Target: a lattice parameter c of 10.38 Å for Si2Bi2O (I4/mmm), within 0.02 Å. Parameter: pressure. Method: PBE+D3(BJ) in VASP 6.6.1. Calculations are available only at the following settings: 0, 1, 2 and 3 GPa.

Run 1 at 0 GPa gives 10.50 Å. Given that the present value is too high and that pressure usually shortens the lattice parameters, the appropriate next setting is 2 GPa. It gives 10.25 Å.

The linear estimate is 1.0 GPa. The next run is therefore at 1 GPa, and it gives 10.37 Å. The result is within the tolerance, so no further runs are needed. Total: three runs.